Tuning the band gap of ScInO3 (C2/m) by thickness of a film with (100) faces

The aim is to find the thickness of a film with (100) faces at which the band gap of ScInO3 (C2/m) reaches 2.034 eV, within 0.007 eV. Calculations with PBEsol in VASP are used to answer this. Because the runs were restricted to 5.7, 11.5, 17.2 and 23 Å, intermediate settings are not considered here.

At 5.7 Å, the initial calculation yields 1.952 eV.

Because the opening run at the extreme end of the range already produced a value below the target, the search could move in one direction only. At 11.5 Å the result was 2.033 eV.

This lies within the tolerance, and the search ends.